Finding the biaxial strain in the (100) plane at which Sr2ZrSnO6 (I4/m) reaches a target volume per atom

To determine at which biaxial strain in the (100) plane the volume per atom of Sr2ZrSnO6 (I4/m) comes to 13.76 Å³ (within 0.02 Å³), we performed a series of MACE-MPA-0 calculations with MACE 0.3.16. Runs can be carried out only at -2.4, -1.6, -0.8 and 0 %, with no intermediate settings.

Starting at -2.4 %, we obtain 13.63 Å³. So far the value is too low. It is known that stretching a crystal usually gives it more volume, and the search therefore continues with -0.8 %, for which we obtain 13.90 Å³. The linear estimate based on the last two runs is about -1.63 %, and the closest setting that can be used, -1.6 %, gives 13.77 Å³. The value is within the tolerance, which ends the search.